Which share of Se replaced by S gives PdSe2 (CdI2 type) a density of states near the Fermi level of 0.288 states/eV per atom within 0.004 states/eV per atom? Calculations with r2SCAN+D3(BJ) in the unnamed code answer this. Runs are restricted to 0, 12.5, 50, 87.5 and 100 %, with no intermediate settings possible.

We start at 0 % and obtain 0.370 states/eV per atom. Too high a value from the first run, made at the outermost setting, leaves one side to search. Running 12.5 % next yields 0.366 states/eV per atom. The last step went the right way but not far enough. Going further, to 50 %, gives 0.335 states/eV per atom. The change was in the right direction but too small, so the next run is at 87.5 %. It gives 0.306 states/eV per atom. The direction is right, so the search continues further, to 100 %, and obtains 0.289 states/eV per atom. This meets the target within the tolerance, which ends the search.